Share of As replaced by Sb needed to reach a target mean nearest-neighbour distance for AlAs (rock salt)

At which share of As replaced by Sb does the mean nearest-neighbour distance of AlAs (rock salt) reach 2.76 Å, within 0.01 Å? Calculations with r2SCAN in VASP answer this. Runs are possible only at 0, 25, 50, 75 and 100 %.

The search begins at 0 %, with a result of 2.63 Å. Starting from an extreme setting gave a value that was too low. That leaves settings on one side only, and 50 % comes next, with a result of 2.76 Å. The target of 2.76 Å is met within the tolerance, and the search is complete after two runs.